Using PET-OMat-S in UPET 0.3.1, we calculate the elastic constant C13 of 13 crystals of space group P6_3/mmc that contain carbon one by one until one reaches 85.72 GPa within 4.00 GPa. The table below lists the mean nearest-neighbour distance of every candidate from earlier calculations.

\begin{tabular}{lr}
\hline
candidate & mean nearest-neighbour distance (Å) \\
\hline
ScIn3C3 & 2.2925 \\
Zr2VC & 2.4570 \\
Fe3GeC2 & 2.0256 \\
Nb2AlC & 2.3654 \\
Hf2ZnC & 2.4457 \\
TaV2C2 & 2.0708 \\
Zr2NbC & 2.5010 \\
HfNb2C & 2.4403 \\
Zr2TaC & 2.4971 \\
Ta3Al3C5 & 2.0856 \\
Nb2SnC & 2.4099 \\
Ti2TaAlC2 & 2.2577 \\
Ga2CS & 2.2991 \\
\hline
\end{tabular}

The choice follows a trend in earlier results for crystals of space group P6_3/mmc that contain carbon: a larger mean nearest-neighbour distance usually comes with a lower elastic constant C13.

For Hf2ZnC, the first candidate, we obtain an elastic constant C13 of 59.46 GPa.

Since the value lies below the target, we choose a smaller mean nearest-neighbour distance and calculate Ga2CS (2.2991 Å), which gives 45.48 GPa.

Contrary to the rule of thumb, Ga2CS takes the value further from the target. The mean nearest-neighbour distance alone does not decide the outcome, and we continue. Since the value lies below the target, we choose a smaller mean nearest-neighbour distance and calculate Ta3Al3C5 (2.0856 Å), which gives 135.94 GPa.

A linear estimate from the last two results suggests a mean nearest-neighbour distance of about 2.2041 Å. Among those left, Ti2TaAlC2 is closest with 2.2577 Å. Its result is 85.41 GPa.

This crystal meets 85.72 GPa, and the search concludes.